PBEsol calculations in the unnamed plane-wave code are used to find the share of Bi replaced by Sb at which PbBi2Te4 (single layer) has a film height of 11.165 Å, to within 0.007 Å. Calculations can be done at 0, 16.7, 66.7, 83.3 and 100 % only.

First run at 0 %: 11.262 Å.

First run at an extreme setting: the value is too high. All remaining settings lie on one side of it. Next is 66.7 %, with a result of 11.165 Å.

This meets the target within the tolerance, and no further runs are needed.